### Choosing the strain along [001] under uniaxial stress that gives Ba2TiSnO6 (Pmm2) a wanted uniaxial stress

The task is to find the strain along [001] under uniaxial stress that gives Ba2TiSnO6 (Pmm2) a uniaxial stress of -3.0 GPa. The result may differ from the target by 0.3 GPa. Each run uses r2SCAN in VASP. Runs can be carried out at -1.6, -0.8, +0.8 and +1.6 % and at no other settings.

The first run is at +1.6 %. It gives 2.5 GPa. At this point the value is too high. The relevant fact is that more stretching needs more tensile stress. This points to -0.8 % as the next setting. The run gives -1.4 GPa. A straight line through the last two runs reaches the target at about -1.78 %. The nearest available setting is -1.6 %. It gives -3.0 GPa. That meets the target of -3.0 GPa. No further runs are needed.